For Al12CuRu (Amm2), the pressure giving a lattice parameter a of 8.774 Å within 0.020 Å is searched for, using PBEsol as implemented in VASP 6.6.1. The settings considered here are restricted to 0, 2.5, 5 and 10 GPa.

A first calculation at 0 GPa gives 8.827 Å. It is known that pressure usually shortens the lattice parameters. With the current value too high, the calculation was therefore repeated at 2.5 GPa, which yielded 8.741 Å. The search therefore ends without a suitable setting. Although 8.774 Å is bracketed by the results for 0 GPa and 2.5 GPa, neither is close enough. 2.5 GPa comes nearest, giving 8.741 Å. By linear interpolation, the target would be reached at about 1.5 GPa.